Goal: a density of 6.86 g/cm³ (within 0.02 g/cm³) for LuF3 (P-3m1), reached by changing the biaxial strain in the (0001) plane. Calculations were done with PET-MAD-S 1.6 in UPET. The possible settings were -1.2, 0, +1.2 and +2.4 %, and runs were restricted to these.

A first run was made at 0 % and gave 7.02 g/cm³. Because stretching a crystal usually lowers its density and the last result was too high, the next setting followed directly: +2.4 %. Its run gave 6.71 g/cm³. Drawing a straight line through the last two results put the target near +1.2 %. The closest setting we could use was +1.2 %. It gave 6.86 g/cm³. This was within the tolerance, so the search ended after three runs.